We set out to find which share of O replaced by N gives YTaO4 (P2/c) a gap between filled and empty levels of 1.211 eV, within 0.020 eV, by calculating with r2SCAN in the unnamed code. Each structure had first been relaxed with PBE, a separate method from that used for the calculations themselves. Any answer has to come from a short list, since runs are available at 0, 3.12, 6.25 and 12.5 % and nowhere in between.

Starting at 0 %, we obtain 4.543 eV. The search began at an extreme setting, and the result came out too high. That leaves settings on one side only. Trying 6.25 % next gives 1.268 eV. The change was in the right direction, though too small. Pushing on to 12.5 % gives 1.223 eV. The result is within the tolerance, so the search finishes after three runs.

The table that follows brings together every run mentioned so far, in the order in which it was made.

\begin{tabular}{lr}
\hline
share replaced (\%) & gap between filled and empty levels (eV) \\
\hline
0 & 4.543 \\
6.25 & 1.268 \\
12.5 & 1.223 \\
\hline
\end{tabular}